**Searching films with (11-20) faces for a target ionisation energy**

We seek, among 12 films with (11-20) faces, a crystal whose ionisation energy equals 4.487 eV to within 0.100 eV, calculating the ionisation energy of each candidate in turn with VASP using PBE. For each of the candidates, the band gap has already been calculated in earlier work, and these values are collected in the table below.

```
candidate          crystal structure    film  band gap (eV)
ZnGeO3(11-20)                    R-3   7.6 Å            1.7
Ga3InSb4(11-20)                  R3m  11.2 Å            0.4
ZnCdSe2(11-20)                   R3m   6.3 Å            1.6
Ga2In3AsP4(11-20)                R3m   4.1 Å            1.8
InAuTe2(11-20)                  P3m1   4.6 Å            1.6
AlGaPN(11-20)                   P3m1   8.9 Å            0.6
BeCdTeSe(11-20)                 P3m1  12.5 Å            1.6
CsSbF6(11-20)                    R-3   4.1 Å            5.3
RbLaCl4(11-20)                  R-3m   7.6 Å            3.9
GeSn2C(11-20)                   P3m1   7.9 Å            0.4
Al2CO(11-20)                   P-6m2   8.7 Å            2.2
Hg2TeSe(11-20)                  P3m1   4.6 Å            1.5
```

Earlier results for films with (11-20) faces point to a common trend: where the band gap is larger, the ionisation energy is mostly higher as well. This relation guided the choice of candidates.

Calculated first, Al2CO(11-20) has an ionisation energy of 5.103 eV.

Because the last value is too high, ZnCdSe2(11-20) is chosen next for its smaller band gap of 1.6 eV, yielding 5.681 eV.

Contrary to the guiding rule, the result for ZnCdSe2(11-20) lies further from the target, so factors other than the band gap also play a part. Because the last value is too high, GeSn2C(11-20) is chosen next for its smaller band gap of 0.4 eV, yielding 4.450 eV.

The crystal thus satisfies the requirement, and the search concluded after three runs.